Finding the biaxial strain in the (0001) plane that gives CaHgSO (P6_3mc) the wanted in-plane stress

The goal is an in-plane stress of 0.89 GPa for CaHgSO (P6_3mc), within 0.20 GPa. We change the biaxial strain in the (0001) plane and calculate the in-plane stress with r2SCAN, using the unnamed code. Pick the setting from this list: -1.6, -0.8, +0.8 and +1.6 %. Other values cannot be run.

We start at -1.6 %. The result is -1.91 GPa. The current value is too low. Because more stretching needs more tensile stress, the next setting is -0.8 %. This run gives -0.94 GPa. A straight line through the last two runs reaches the target at about +0.71 %. The nearest available setting is +0.8 %. It gives 0.89 GPa. This is within the tolerance, so the search ends.

The table below lists all runs in the order in which they were made.

```
strain (%)  in-plane stress (GPa)
-1.6                        -1.91
-0.8                        -0.94
0.8                          0.89
```